# Which of the crystals of space group P-3m1 that contain selenium has the wanted density

We search 14 crystals of space group P-3m1 that contain selenium for one whose density equals 8.76 g/cm³ within 0.20 g/cm³. Each candidate in turn gets a calculation with r2SCAN in VASP. We start from the mean atomic mass of each candidate, which the table gives:

| candidate | mean atomic mass (u) |
|---|---|
| BaAg2Se2 | 102 |
| Zr4SeC2S | 62 |
| Mg2PbSe3 | 82 |
| Zn2Cd4Se3S3 | 76 |
| Ca2MgSe3 | 57 |
| SnPb2Se3 | 128 |
| HgPb2Se3 | 142 |
| MgCd2Se2S | 73 |
| Gd2SeO2 | 85 |
| SrAg2Se2 | 92 |
| MgZn2Se3 | 65 |
| Ca3SeO2 | 39 |
| Cd3TeSe2 | 104 |
| Sc2GaInSe6 | 75 |

The choice follows a trend from earlier results for crystals of space group P-3m1 that contain selenium: those with a higher mean atomic mass mostly have a higher density.

The first candidate, Ca2MgSe3, gives 3.90 g/cm³. Since the value is too low, we choose HgPb2Se3, with a higher mean atomic mass of 142 u. The calculation gives 8.64 g/cm³. This value meets the target of 8.76 g/cm³, so the search has found its crystal.